Which biaxial strain in the (100) plane gives Fe4Ni5Pt (P2/m) a density of states near the Fermi level of 0.80 states/eV per atom, within 0.01 states/eV per atom? Runs with PBEsol in VASP 6.6.1 are used to find it. Runs are available only at -4.5, -3, -1.5 and 0 %.

Starting at 0 %, the calculation gives 0.78 states/eV per atom. The starting setting was the most extreme one available. Its value fell short of the target. Settings on the far side do not exist, so the search moved the other way. With −1.5 %, the value is 0.80 states/eV per atom. The target of 0.80 states/eV per atom is reached within the tolerance. The search ends here after two runs.